## Picking one of the crystals of four elements by its density

We have 14 crystals of four elements. We want one with a density of 4.9 g/cm³, give or take 0.1 g/cm³. Each candidate is calculated in turn, using GFN1-xTB in tblite 0.8.0.

Each candidate's mean atomic mass is known in advance. The table gives it:

| candidate | structure | mean atomic mass (u) |
|---|---|---|
| Zr2HfWS8 | C2/m | 66.8 |
| Si3Ge2PbC2 | Pmm2 | 57.6 |
| Al3Ga3As4P2 | Pmn2_1 | 54.3 |
| Al5In3As2P6 | C2 | 50.9 |
| AlGaIn2As4 | R3m | 78.3 |
| HfW3Se4S4 | P-6m2 | 97.8 |
| Si5GeSnC5 | P3m1 | 32.7 |
| Al5InAs3P3 | P1 | 47.3 |
| Ga2In2AsP3 | Cmm2 | 67.1 |
| Si5Ge2Sn2C | Cm | 53.5 |
| In4SbAsP2 | Cm | 89.7 |
| NbSi3Ge2C2 | P3m1 | 43.3 |
| Ga2In5As3P4 | R3m | 75.9 |
| Al7SbAs2P4 | Cm | 41.7 |

In earlier results for crystals of four elements, mean atomic mass and density mostly rise together. So we pick candidates by their mean atomic mass.

First up: In4SbAsP2. We get a density of 5.2 g/cm³. Since the value exceeds the target, the next candidate should have a lower mean atomic mass. This is AlGaIn2As4, at 78.3 u, which yields 5.3 g/cm³. The result for AlGaIn2As4 moved away from the target. This goes against the rule of thumb. So the mean atomic mass is not all that counts. We carry on. Since the value exceeds the target, the next candidate should have a lower mean atomic mass. This is Ga2In5As3P4, at 75.9 u, which yields 4.9 g/cm³. So this is the crystal that matches the target of 4.9 g/cm³. The search ends.